The search covers 12 point defects in crystals that contain arsenic for a change in volume per atom of 1.16 %, within 0.10 %. Each candidate is run separately with PBE in VASP 6.6.1. The distance to the site's neighbours of every candidate is known from earlier calculations and listed below.

| candidate | crystal structure | defect | mean distance to neighbours (Å) |
|---|---|---|---|
| Ga4SbAs3 | R3m | 25% Sn | 2.84 |
| BaAgAs | P6_3/mmc | Mg-doped, cell of 24 atoms | 2.65 |
| TiAs | P6_3/mmc | Si-doped, cell of 32 atoms | 2.50 |
| Ga2In3As2P3 | Cm | Ge-doped, cell of 30 atoms | 2.56 |
| CdPd5As | P4/mmm | Si-doped, cell of 28 atoms | 2.46 |
| CuAsS | Pnma | Ag-doped, cell of 24 atoms | 2.53 |
| SbAs2Te3 | P3m1 | I-doped, cell of 36 atoms | 3.24 |
| Al4B4Sb5As3 | P3m1 | Si-doped, cell of 48 atoms | 2.20 |
| NbAsP | C2/m | 8.33% W | 2.66 |
| Al5GaAs6 | Pmm2 | 8.33% Se | 2.58 |
| GaIn2SbAs2 | P3m1 | Al-doped, cell of 24 atoms | 2.64 |
| Al3GaInAs5 | R3m | Ge-doped, cell of 40 atoms | 2.57 |

For point defects in crystals that contain arsenic, earlier results suggest that the change in volume per atom is mostly larger where the distance to the site's neighbours is larger, so the choice follows the distance to the site's neighbours.

Ag-doped CuAsS comes first. Its change in volume per atom is 2.36 %.

The result is too high. Next comes Si-doped CdPd5As, whose distance to the site's neighbours is smaller (2.46 Å). It gives -0.80 %.

The linear estimate from the last two results is a distance to the site's neighbours of about 2.50 Å. The closest remaining candidate is Si-doped TiAs, at 2.50 Å: -0.33 %.

Outcome: none. By the search rule and the results so far, the distance to the site's neighbours should lie between 2.50 Å and 2.53 Å. No remaining candidate has a distance to the site's neighbours in that interval. The nearest value came from Ag-doped CuAsS (2.36 %).